### Search over pressure for a chosen density in Al3Ga3AsP5 (P1)

Aim: find the pressure at which Al3Ga3AsP5 (P1) has a density of 3.354 g/cm³, within 0.004 g/cm³. Calculations with GFN1-xTB in tblite 0.8.0. Settings that can be run are limited to 0, 0.5, 1, 1.5 and 2 GPa.

First run at 0 GPa: 3.272 g/cm³. Value too low at this point. Because pressure raises the density, the correction points toward 0.5 GPa. Run at 0.5 GPa: 3.300 g/cm³.

A straight line through the last two runs reaches the target at about 1.46 GPa. Nearest available setting 1.5 GPa: 3.346 g/cm³. Not yet far enough. Continuing in the same direction to 2 GPa gives 3.367 g/cm³. Search ended without a match. The results for 1.5 GPa and 2 GPa, which are neighbouring settings, lie on either side of 3.354 g/cm³, both outside tolerance. 1.5 GPa is closest at 3.346 g/cm³. Interpolated setting for the target: about 1.69 GPa.

All runs described above are listed below in the order they were made.

| pressure (GPa) | density (g/cm³) |
|---|---|
| 0 | 3.272 |
| 0.5 | 3.300 |
| 1.5 | 3.346 |
| 2 | 3.367 |